# Si3Ge3N8 (Cc): adjusting biaxial strain in the (001) plane to reach a target minimum direct gap

The aim is to find the biaxial strain in the (001) plane at which Si3Ge3N8 (Cc) has a minimum direct gap of 4.173 eV, to within 0.040 eV. The runs use HSE06@PBE in GPAW 26.7.0. All structures used here come from a prior relaxation with PBE. The settings available for the runs are -1.2, 0, +1.2 and +2.4 %, and no others.

We start at 0 % and get 4.790 eV. Too high so far. To learn which way to move, we add a run at +1.2 %, which gives 4.500 eV. The linear estimate from the last two runs puts the target near +2.6 %. We run at +2.4 %, the closest setting available, and get 4.170 eV. The result matches the target within the tolerance, so we stop here.